## Matching a set ionisation energy among films that contain phosphorus

The question is which of 16 films that contain phosphorus reaches an ionisation energy of 4.936 eV, within 0.100 eV. Candidates are calculated one after another using PBEsol in Quantum ESPRESSO 7.5.

Mean nearest-neighbour distance of each candidate, from earlier calculations:

```
candidate        crystal structure                    film  mean nearest-neighbour distance (Å)
AlInP2(11-20)                  R3m                   4.0 Å                                2.352
Ga3AsP2(11-20)                P3m1                   5.8 Å                                2.356
GaIn2AsP2(010)                Imm2                   6.1 Å                                2.452
GaInAsP(11-20)                P3m1                   6.1 Å                                2.426
GaBP2(11-20)                  P3m1                   7.0 Å                                2.028
BaSrPI(11-20)                  R3m                   9.2 Å                                3.032
Ta3P3S2O13(100)                  –  10 Å, S at the surface                                1.685
MgCd2AsP(11-20)               P3m1                   6.3 Å                                2.613
GaInSbP(11-20)                P3m1                   4.2 Å                                2.430
B4PN3(010)                      Cm                   5.4 Å                                1.485
AlPS4(100)                     I-4                  11.1 Å                                2.082
Ga5As3P2(100)                 Imm2                   5.9 Å                                2.378
SrCaPCl(110)                P4/mmm                  15.2 Å                                2.847
LiMnPO4(100)                   I-4                   7.2 Å                                1.653
AlGa3As2P2(010)                 Cm                   5.9 Å                                2.369
ZnIn4P4S(11-20)                R3m                   8.2 Å                                2.445
```

Among films that contain phosphorus, a larger mean nearest-neighbour distance has mostly gone with a lower ionisation energy in earlier results, so that guides which candidate to try.

1. First candidate: BaSrPI(11-20), with an ionisation energy of 3.283 eV.
2. Since the value is too low, AlInP2(11-20) is tried next for its smaller mean nearest-neighbour distance of 2.352 Å. It gives 5.741 eV.
3. A straight line through the last two results puts the target at a mean nearest-neighbour distance of about 2.575 Å. Of those left, MgCd2AsP(11-20) comes nearest (2.613 Å) and gives 4.952 eV.

That matches the target of 4.936 eV within the tolerance. Search done after three runs.